Tuning the volume per atom of TaRuSi (Ima2) by biaxial strain in the (001) plane

The question is which biaxial strain in the (001) plane brings the volume per atom of TaRuSi (Ima2) to 14.567 Å³, within 0.020 Å³. It is answered with PBEsol in GPAW 26.7.0. Values are available at -1, 0, +1 and +2 %. Other settings have no entries.

The first run, at +2 %, gives 14.725 Å³. Because stretching a crystal usually gives it more volume, a value that is too high calls for a move to 0 %. The run with 0 % gives 14.415 Å³.

Drawing a straight line through the last two results puts the target near +1.0 %. The closest setting we can use is +1 %. The result is 14.569 Å³. The run at +1 % gives 14.569 Å³ and meets the target of 14.567 Å³. It took three runs in all.